Among 12 crystals that contain tin, one with a band gap of 1.10 eV, within 0.07 eV, is sought. The band gap is calculated for one candidate at a time at the PBEsol+D3(BJ) level with GPAW. Prior to these calculations, all structures were relaxed with PBEsol.

The table below lists the previously known mean atomic mass of each candidate.

```
candidate,mean atomic mass (u)
SnO2 (rutile),50.24
Zn2Cu4GeSnSe8 (C2),75.50
GaCu6Sn (Pmm2),71.21
Mg2SiSnP4 (I-4),39.91
Ge3Sn (P3m1),84.15
Sn2SeS3 (R-3m),68.76
Cs2SnI3Br3 (Fmm2),111.66
Ge2SnN4 (Pm),45.71
Si3SnO8 (C2/m),27.58
SiGe5Sn3C9 (P31m),47.53
Mg2SiSnSb4 (I-4),85.31
ZnSnN2 (Pna2_1),53.03
```

Among crystals that contain tin, a smaller band gap has mostly been found together with a higher mean atomic mass in earlier work. The selection is guided accordingly. Cs2SnI3Br3 is calculated first and gives 0.28 eV. As the result is too low, Mg2SiSnSb4 is calculated next, its mean atomic mass of 85.31 u being lower. It yields 0.66 eV. A linear estimate from the last two results puts the target near a mean atomic mass of 54.80 u. The nearest remaining candidate, ZnSnN2, with 53.03 u, yields 0.21 eV. Contrary to expectation, the result for ZnSnN2 departs further from the target. The mean atomic mass thus provides only a partial guide, and the search goes on. A lower mean atomic mass is sought next because the value is too low, and Si3SnO8, with a mean atomic mass of 27.58 u, gives 3.34 eV. The target is estimated at a mean atomic mass of about 45.79 u by a straight line through the last two points, and Ge2SnN4, with 45.71 u, is the closest remaining choice. It gives 1.09 eV. The target of 1.10 eV is thus met by this crystal, and no further candidates were examined.